Which of these 11 crystals of space group C2/m has an electronic permittivity of 2.53, give or take 0.20? We go through them one by one, computing the electronic permittivity with PBEsol in VASP 6.6.1. Each candidate's band gap is already known from earlier calculations, and the table below lists them:

<table>
<tr><th>candidate</th><th>band gap (eV)</th></tr>
<tr><td>Sc4AlGaN6</td><td>0.602</td></tr>
<tr><td>La2Si2O7</td><td>4.583</td></tr>
<tr><td>Be3CdF8</td><td>5.194</td></tr>
<tr><td>K2BrCl</td><td>4.533</td></tr>
<tr><td>Al2GaCu3O6</td><td>1.627</td></tr>
<tr><td>Sc2Si2O7</td><td>4.392</td></tr>
<tr><td>Mg2TiGeO6</td><td>2.240</td></tr>
<tr><td>MgCd2C3N6</td><td>2.426</td></tr>
<tr><td>YScAl2N4</td><td>0.654</td></tr>
<tr><td>Y2Si2O7</td><td>4.824</td></tr>
<tr><td>ScAlCu2O4</td><td>2.014</td></tr>
</table>

So, going by earlier results for crystals of space group C2/m, a larger band gap mostly means a lower electronic permittivity, and that is how the candidate is chosen. Beginning with Mg2TiGeO6, we get an electronic permittivity of 4.83. We're above the target, so we pick Sc2Si2O7, whose band gap of 4.392 eV is larger. That gives 3.60. The result is too high, so a crystal with a larger band gap comes next: Be3CdF8, with a band gap of 5.194 eV. It gives 2.48. With that result, close to 2.53, this crystal is the one the search was looking for.